**Search over pressure for a target lattice parameter a of Sr2HfTiO6 (P4/mmm)**

The question was at which pressure the lattice parameter a of Sr2HfTiO6 (P4/mmm) reached 3.9832 Å, within 0.0040 Å. I answered it with calculations using r2SCAN in VASP. Only the settings 0, 3, 6 and 12 GPa were available for runs, so I could not check anything in between.

My first run was at 12 GPa. It gave 3.9496 Å. With the result too low, I used the fact that pressure usually shortens the lattice parameters to pick the side of the next step. 3 GPa gave 4.0058 Å.

Drawing a straight line through the last two results put the target at roughly 6.6 GPa, so I ran the closest available setting, 6 GPa. It gave 3.9859 Å. Since that was close enough to 3.9832 Å, no further runs were needed.